## Choice of biaxial strain in the (0001) plane for a target density in Si5Ge3Sn2 (R3m)

The task in this entry is to find the biaxial strain in the (0001) plane at which the density of Si5Ge3Sn2 (R3m) comes to 4.10 g/cm³, with a tolerance of 0.01 g/cm³. I use GFN1-xTB in tblite 0.8.0. Calculations can be done at -1.5, -0.75, 0, +0.75 and +1.5 % and at no other settings.

The run at +0.75 % comes first and gives 3.98 g/cm³. The value so far is too low. Since stretching a crystal usually lowers its density, I move to 0 %, which gives 4.02 g/cm³. Drawing a straight line through the two latest results, I expect the target at roughly -1.50 %. The nearest setting I can use is -1.5 %. It gives 4.10 g/cm³. The result falls inside the tolerance, and I stop the search at this point.